Which of 8 crystals that contain silicon has a mean nearest-neighbour distance of 1.96 Å, within 0.01 Å? We calculate the mean nearest-neighbour distance for one candidate at a time, with LDA+U in Quantum ESPRESSO.

We already know the mean atomic mass for each candidate:

```
candidate,structure,mean atomic mass (u)
SiO2,P4_2/mnm,20.0
TiSi3O8,Immm,21.7
Ti3SiO8,Immm,25.0
Mg2SiO4,spinel,20.1
TiSiO4,I4_1md,23.3
Ti2SiO2,I-4m2,31.2
Zn2SiO4,spinel,31.8
Ba2TiSiO6,Fm-3m,44.7
```

For crystals that contain silicon, earlier results link the two properties: when the mean atomic mass is higher, the mean nearest-neighbour distance is mostly larger. We choose candidates with this in mind. The search begins with Mg2SiO4, at a mean nearest-neighbour distance of 1.77 Å. The value falls short. We choose Ti2SiO2, whose mean atomic mass of 31.2 u is higher. The calculation yields 1.96 Å. This crystal fits the target of 1.96 Å. We end the search here.